Which of 8 films that contain lanthanum comes to a surface energy of 0.808 J/m², within 0.010 J/m²? Calculations with SevenNet-l3i5+D3(BJ) in SevenNet 0.13.0, made one candidate at a time, answer this. The table below lists the mean nearest-neighbour distance of each candidate, taken from earlier calculations.

| candidate | crystal structure | film | mean nearest-neighbour distance (Å) |
|---|---|---|---|
| BaLa2HfO6(001) | P2_1/c | 17.4 Å | 2.19 |
| LaYO3(11-20) | P3m1 | 3.8 Å | 2.19 |
| LaClO(100) | P4/nmm | 8.3 Å | 2.55 |
| La2SO2(10-11) | P-3m1 | 9.3 Å | 2.48 |
| La2O3(0001) | P-3m1 | 6.2 Å | 2.42 |
| LaCuSeO(100) | P4/nmm | 4.0 Å | 2.36 |
| Ba2LaNbO6(010) | C2/m | 6.1 Å | 2.14 |
| LaTaSiGeO8(100) | I-4m2 | 6.9 Å | 1.79 |

Earlier results for films that contain lanthanum show that those with a larger mean nearest-neighbour distance mostly have a lower surface energy, and I used this to guide the choice.

I began with Ba2LaNbO6(010), which gave 1.039 J/m². As the result was above the target, the next candidate needed a larger mean nearest-neighbour distance. LaClO(100), with 2.55 Å, gave 0.818 J/m². Its value matches the target of 0.808 J/m² within the tolerance, so this is the crystal I was looking for.